A search through crystals that contain copper for a specific maximum zone-centre phonon frequency without LO shift

Out of 17 crystals that contain copper, the goal is one with a maximum zone-centre phonon frequency without LO shift of 183 cm⁻¹, within 30 cm⁻¹. Candidates are calculated one after another with MACE-MPA-0+D3(BJ) in MACE.

The table below gives the known mean atomic mass of each candidate.

| candidate | structure | mean atomic mass (u) |
|---|---|---|
| LiCuO | I4/mmm | 28.83 |
| AlInCu2O4 | P-3m1 | 41.61 |
| La2YCu3O6 | C2/m | 54.45 |
| GaCuBr4 | C2/m | 75.48 |
| Cu2O | Pn-3m | 47.70 |
| CuSO3 | P2_1/m | 28.72 |
| Cu2ICl | P4mm | 72.36 |
| InCu3O2 | P2 | 56.24 |
| NbCuO3 | R-3 | 40.89 |
| GaIn3Cu4O8 | C2/m | 49.77 |
| RbCuH2O2 | C2 | 30.50 |
| LiCu7O4 | P2/m | 42.98 |
| GaInCu2O4 | P-3m1 | 46.95 |
| ScInCu2O4 | C2/m | 43.86 |
| CuAsPCl | P3m1 | 51.22 |
| BaCu4PbO4 | I-4m2 | 66.27 |
| NbCuS3 | R3c | 50.53 |

For crystals that contain copper, previous results suggest that the mean atomic mass and the maximum zone-centre phonon frequency without LO shift tend to move in opposite directions. So a candidate with a higher mean atomic mass is likely to have a lower maximum zone-centre phonon frequency without LO shift. For NbCuS3, the first one tried, the maximum zone-centre phonon frequency without LO shift is 392 cm⁻¹. We are above the target, so I chose La2YCu3O6, which has a higher mean atomic mass (54.45 u). The calculation gives 649 cm⁻¹. The result for La2YCu3O6 moved away from the target. The mean atomic mass is a guide here, not the whole story. To bring the value down, the next candidate needs a higher mean atomic mass. That is BaCu4PbO4, with 66.27 u, which gives 577 cm⁻¹. The result is above the target, so I moved to a crystal with a higher mean atomic mass, namely Cu2ICl (72.36 u). That gives 192 cm⁻¹. So this crystal is the one, found after four runs.